Here we search 12 crystals that contain oxygen for a minimum direct gap of 3.9 eV, to within 0.1 eV. Each candidate is calculated in turn with HSE06, using VASP. Before these calculations, the crystal structures were relaxed with PBEsol.

Already known for all candidates is the mean atomic mass, listed below.

\begin{tabular}{lr}
\hline
candidate & mean atomic mass (u) \\
\hline
PbTiO3 (Amm2) & 61 \\
Al2SnO5 (Pnma) & 32 \\
HfSn3O8 (P-42m) & 55 \\
PtO (P4\_2/mmc) & 106 \\
ZnCdO2 (P-4m2) & 52 \\
MgAlGaO4 (R3m) & 26 \\
Mg3ZnO4 (R-3m) & 25 \\
AlGaIn2O6 (P-6m2) & 42 \\
Li5SbO5 (C2/m) & 21 \\
Li2MgC2O6 (R-3) & 14 \\
CaCrO4 (I4\_1/amd) & 26 \\
RbLaTiO4 (I4mm) & 48 \\
\hline
\end{tabular}

Earlier results for crystals that contain oxygen show that those with a higher mean atomic mass mostly have a smaller minimum direct gap, which helps guide the choice.

For the first candidate, PbTiO3, the calculated minimum direct gap is 3.5 eV.

The result is below the target. Moving to a lower mean atomic mass, we try ZnCdO2 (52 u), which gives 1.5 eV.

Here the rule of thumb fails: ZnCdO2 lands further from the target. Mean atomic mass is clearly only part of the picture. The search continues. Since the value falls short, we turn to Li2MgC2O6, with a lower mean atomic mass of 14 u. The result is 7.3 eV.

By a straight line through the two latest points, the target corresponds to a mean atomic mass of about 36 u. We pick Al2SnO5, at 32 u, and get 4.4 eV.

A straight line through the last two results puts the target at a mean atomic mass of about 35 u. Of the crystals left, AlGaIn2O6 comes nearest, at 42 u, and gives 3.9 eV.

That matches 3.9 eV closely enough, so this crystal is the one.